Target: an effective hole mass of 0.56 mₑ, within 0.08 mₑ, among 11 crystals of three elements. Candidates are computed in turn with PBE in GPAW 26.7.0. Earlier calculations already provide the band gaps of the candidates, shown here:

| candidate | structure | band gap (eV) |
|---|---|---|
| ScInN2 | R-3m | 1.89 |
| Sn4Se3S5 | R3m | 0.65 |
| KInS2 | R-3m | 1.86 |
| ZrHfSe4 | Pmmn | 0.29 |
| ZrHf3O8 | P1 | 4.07 |
| Cd2TeS | Cm | 0.45 |
| Al2SiO5 | Pnnm | 4.87 |
| CaLu2S4 | spinel | 2.61 |
| KYS2 | R-3m | 2.36 |
| HfSi2C3 | P3m1 | 0.94 |
| Li4Br3Cl | Pm-3m | 5.18 |

Among crystals of three elements, those whose band gap is larger have mostly shown a larger effective hole mass in earlier results. The search uses this as a guide. Starting with ScInN2, the calculated effective hole mass is 0.42 mₑ. The result is too low. Next comes CaLu2S4, whose band gap is larger (2.61 eV). It gives 0.80 mₑ. The linear estimate from the last two results is a band gap of about 2.16 eV. The closest remaining candidate is KYS2, at 2.36 eV: 0.58 mₑ. With this result the search has found its crystal, after three runs.